Among 9 crystals of four elements, one with a maximum zone-centre phonon frequency without LO shift of 236 cm⁻¹, within 30 cm⁻¹, is wanted. Calculations with PBEsol in VASP treat one candidate at a time.

For each candidate, the mean nearest-neighbour distance is already known from previous calculations. The table below shows these values.

| candidate | structure | mean nearest-neighbour distance (Å) |
|---|---|---|
| K2Ag2TeSe | P4mm | 3.002 |
| CaCdAsI | P-6m2 | 2.898 |
| ZrHfPb2O6 | P4/mmm | 2.228 |
| HfSi2GeO8 | C2/m | 1.827 |
| Cd2PbSeS2 | P3m1 | 2.608 |
| SiGeSn2O8 | I-4m2 | 1.762 |
| ZrTiPb2O6 | Pmm2 | 2.036 |
| Rb2NbVO6 | Fm-3m | 2.099 |
| LiGaAgPt | F-43m | 2.676 |

Among crystals of four elements, a larger mean nearest-neighbour distance has in earlier results mostly gone together with a lower maximum zone-centre phonon frequency without LO shift. The search draws on this tendency.

We begin with Rb2NbVO6, which gives 786 cm⁻¹. Too high a result points to a crystal with a larger mean nearest-neighbour distance. The choice is CaCdAsI, with 2.898 Å. It yields 229 cm⁻¹. This meets the target of 236 cm⁻¹ within the tolerance. The crystal sought has been found after two runs.